The electron affinity of films that contain sulfur and the search for a match

Among 10 films that contain sulfur, we seek one whose electron affinity is 1.6 eV, within 0.1 eV. Calculations with r2SCAN in the unnamed plane-wave code check the candidates one at a time. For each candidate, the band gap comes from earlier calculations. They are listed here.

| candidate | crystal structure | film | band gap (eV) |
|---|---|---|---|
| CaSO4(100) | Cmcm | 3.5 Å | 5.9 |
| Zn2Cd2HgS5(11-20) | R3m | 6.0 Å | 2.2 |
| Mg2Hg2SeS3(11-20) | R3m | 8.4 Å | 2.0 |
| CdAg2SiS4(100) | I-42m | 5.5 Å | 2.8 |
| MgZnSeS(11-20) | P3m1 | 12.1 Å | 3.0 |
| Al2S3(10-10) | R-3c | 3.5 Å | 3.5 |
| CdHg2Se2S(100) | Cmc2_1 | 12.8 Å | 1.1 |
| Cd2SeS(100) | P4/nmm | 8.0 Å | 1.1 |
| KAgSb2S4(100) | C2 | 17.1 Å | 1.5 |
| Ag2GeTeS2(010) | Imm2 | 5.9 Å | 0.7 |

A rule of thumb guides the next pick. In earlier results for films that contain sulfur, those with a larger band gap mostly have a smaller electron affinity.

For MgZnSeS(11-20), the first candidate, the electron affinity is 3.3 eV.

The result is above the target. We turn to a crystal with a larger band gap: CaSO4(100), at 5.9 eV. Its result is 1.6 eV.

This crystal is the one that was sought, and the search stops.